At which biaxial strain in the (001) plane does the minimum direct gap of Al5Ga3N8 (Cm) come to 4.640 eV, give or take 0.006 eV? We answer this with HSE06@PBE runs in GPAW 26.7.0. All geometries had been relaxed with PBEsol before this step. The available settings are limited to -1.5, -1, -0.5 and 0 %, and the answer must be sought among these.

Starting point 0 %, result 4.594 eV. First run was at the edge of the available settings, and the value fell short. That leaves only settings on one side to try. Running -0.5 % next: 4.640 eV. That is within the tolerance, so the search stops here after two runs.